### The strain along [0001] under uniaxial stress that gives TiSi6C7 (R3m) a chosen effective electron mass

At which strain along [0001] under uniaxial stress does the effective electron mass of TiSi6C7 (R3m) come to 1.014 mₑ, within 0.009 mₑ? Calculations with PBEsol in VASP answer this. Runs are possible at -1.5, -0.75, 0, +0.75 and +1.5 % only.

The initial setting is 0 %, and the result is 1.102 mₑ.

The result lies above the target. A second run at +1.5 % shows the direction and gives 1.190 mₑ.

The last two runs, joined by a straight line, point to about -1.50 %. The search takes -1.5 %, the nearest available, and obtains 1.010 mₑ.

This result is close enough to 1.014 mₑ, and the search ends after three runs.